This search covers 9 crystals of three elements. The aim is an effective electron mass of 0.323 mₑ, with a tolerance of 0.010 mₑ, and the effective electron mass is computed with AM05 in Quantum ESPRESSO for one candidate at a time. Before these calculations, the structures had already been relaxed with PBEsol. Below are the values of minimum direct gap for all candidates, as obtained in earlier calculations.

| candidate | structure | minimum direct gap (eV) |
|---|---|---|
| Si2GeO6 | C222 | 4.72 |
| NaLaO2 | R-3m | 4.42 |
| TiHgO3 | R-3c | 1.39 |
| CaSO4 | Cmcm | 6.72 |
| CaMgTe2 | P3m1 | 2.41 |
| Mg2GeO4 | spinel | 3.26 |
| Hf2GeO6 | C2 | 4.37 |
| Cd3Se2S | I-4m2 | 0.65 |
| NaLi5As2 | P3m1 | 1.18 |

Earlier results for crystals of three elements show that those with a larger minimum direct gap mostly have a larger effective electron mass. We use this to guide the choice of candidates.

The first candidate is Cd3Se2S, and its effective electron mass comes out as 0.070 mₑ. That is too low, so the next candidate should have a larger minimum direct gap. We chose Mg2GeO4, whose minimum direct gap is 3.26 eV, and it gives 0.325 mₑ. The result lies close enough to 0.323 mₑ, which makes this crystal the one we wanted. The search ended after two runs.